This section determines the thickness of a film with (100) faces at which the band gap of GeO2 (rutile) reaches 2.474 eV, within 0.030 eV, using PBE+D3(BJ) calculations in Quantum ESPRESSO. A relaxation with PBE preceded these calculations and supplied the crystal structures. Runs can be carried out at 4.5, 6.7, 9 and 11.2 Å, and at no other setting.

At 6.7 Å, the initial run gives 2.175 eV. The value is below the target, but one result cannot show how the setting should change. A second run at 11.2 Å gives 1.798 eV.

Reversing the direction of the last step, the next run at 4.5 Å gives 2.478 eV. The target of 2.474 eV is thereby met within the tolerance, and the search ends after three runs.

The following table gives all runs in the order in which they were carried out.

```
thickness (Å)	band gap (eV)
6.7	2.175
11.2	1.798
4.5	2.478
```